At which pressure does the change in volume per atom of HfTiPb2O6 (P4mm) come to -5.4 %, within 0.6 %? Calculations with PBE in VASP 6.6.1 answer this. Runs are available only at the following settings: 5, 10, 15 and 20 GPa.

A first run at 10 GPa yields -7.1 %.

That is too low. One run does not show which way to go, so a second run follows at 5 GPa. It gives -4.3 %. The search ends without a match. Settings 5 GPa and 10 GPa are neighbours, and the target of -5.4 % falls between their results, yet both miss the tolerance. The nearer one is 5 GPa, which gives -4.3 %. Drawing a straight line between the two results puts -5.4 % at roughly 7.0 GPa.